**Finding the biaxial strain in the (110) plane at which Si (diamond) reaches a given bulk modulus**

The question was which biaxial strain in the (110) plane gave Si (diamond) a bulk modulus of 86.45 GPa, within 1.00 GPa. It was answered with calculations using PBEsol in Quantum ESPRESSO 7.5. The workflow allowed runs at 0, +1.2, +2.4 and +3.6 % and at no other settings.

The search began at 0 %, which gave 93.85 GPa. A value that was too high came from the first run, which had used the setting at the end of the range. The search therefore continued with +1.2 % on the only side left, and this run gave 86.80 GPa. With the result within the tolerance around the target of 86.45 GPa, the search was complete after two runs.